## Searching among crystals of space group Amm2 for a given transverse speed of sound

Using PBEsol in the unnamed plane-wave code, we calculate the transverse speed of sound of one candidate after another from 12 crystals of space group Amm2 until one comes within 0.06 km/s of 2.91 km/s. The table below lists the volume per atom of each candidate, taken from earlier calculations.

| candidate | volume per atom (Å³) |
|---|---|
| Al3NiCuRu | 13.0 |
| Ti2Pd3MoGe3 | 15.1 |
| Ba2ZrGeO6 | 13.5 |
| BaNa3Sr2P3 | 25.6 |
| TaW2CN2 | 10.3 |
| VW2CN2 | 9.6 |
| ZrNb3CN3 | 11.0 |
| NbW2CN2 | 10.4 |
| BaSrHf2O6 | 14.1 |
| TiTa2N3 | 10.3 |
| Ba2Na3SrP3 | 26.6 |
| Mo2SiGe3 | 14.4 |

Since earlier results for crystals of space group Amm2 show the transverse speed of sound mostly to be lower when the volume per atom is larger, the candidates are chosen with this in mind.

Starting with BaSrHf2O6, we obtain a transverse speed of sound of 3.45 km/s. Since the value exceeds the target, the next candidate should have a larger volume per atom. This is Ti2Pd3MoGe3, at 15.1 Å³, which yields 2.95 km/s. The result fits the target, so this is the crystal in question. In all, two runs were made.